Which of the crystals of space group Pm that contain sulfur has the maximum zone-centre phonon frequency without LO shift we are after?

In this example we search 9 crystals of space group Pm that contain sulfur for one with a maximum zone-centre phonon frequency without LO shift of 246.9 cm⁻¹, within 5.0 cm⁻¹. Each candidate's maximum zone-centre phonon frequency without LO shift is calculated in turn with PET-MAD-S 1.6 in UPET.

The table below lists the volume per atom of each candidate, taken from earlier calculations.

| candidate | volume per atom (Å³) |
|---|---|
| Cu2SeC2SN2 | 18.109 |
| MgZn2CdS4 | 21.653 |
| Cd4TeSe2S | 29.418 |
| Pd2Te2SeS | 21.953 |
| Ga2In2SeS3 | 23.886 |
| Cd8Te3Se3S2 | 30.176 |
| Hg8Te3Se3S2 | 30.896 |
| Zn8Te3Se3S2 | 24.025 |
| Cd6TeSe3S2 | 28.595 |

We can use earlier results for crystals of space group Pm that contain sulfur here: those with a larger volume per atom mostly have a lower maximum zone-centre phonon frequency without LO shift, so this guides the choice.

First, Zn8Te3Se3S2: the calculation gives 296.3 cm⁻¹. Too high. Following the rule of thumb, we move to a larger volume per atom and try Cd6TeSe3S2 (28.595 Å³), which gives 266.7 cm⁻¹. The result is above the target, so the next candidate should have a larger volume per atom. We choose Cd4TeSe2S, with 29.418 Å³, and get 249.8 cm⁻¹. That is close enough to the target of 246.9 cm⁻¹, so the search ends with this crystal.